At which biaxial strain in the (001) plane does the density of TiAl2 (I4_1/amd) reach 3.359 g/cm³, to within 0.005 g/cm³? Calculations with MEAM in LAMMPS can answer that. Not every setting is open to calculation. Runs can be carried out at 0, +1, +2 and +3 % only.

At 0 %, the starting point, the result is 3.420 g/cm³. The result so far is too high, and physics points the way: stretching a crystal usually lowers its density. Moving accordingly to +2 % gives 3.356 g/cm³. This lands close enough to the target of 3.359 g/cm³, and the search stops there. Interpolated between the calculated points, the setting for exactly 3.359 g/cm³ comes to about +1.91 %.